### Selecting among crystals of space group I4/mmm by c-axis Drude plasma energy

This search covers 11 crystals of space group I4/mmm. The goal is a c-axis Drude plasma energy of 5.023 eV within 0.090 eV, and candidates are calculated one after another using PBE in VASP. Earlier calculations give the following values of Fermi velocity for the candidates:

| candidate | mean Fermi velocity (×10⁵ m/s) |
|---|---|
| Ag2Pt | 8.1 |
| Co2PdPt | 3.0 |
| YAg2 | 5.6 |
| Cu2Pt | 7.7 |
| YAu2 | 6.3 |
| FeCo2 | 3.7 |
| Zr2Zn | 3.2 |
| Ni3Cu | 2.1 |
| ScAu2 | 5.6 |
| Au2Pt | 7.7 |
| Pt2Si | 10.4 |

We rely on a trend seen earlier for crystals of space group I4/mmm: where the Fermi velocity is higher, the c-axis Drude plasma energy is mostly higher as well. This helps decide which candidate comes next.

Starting with Ag2Pt, we obtain 6.031 eV.

Too high. We move to a crystal with a lower Fermi velocity, namely YAu2 (6.3 ×10⁵ m/s), which gives 4.977 eV.

That result is within the tolerance, so this crystal is the one sought.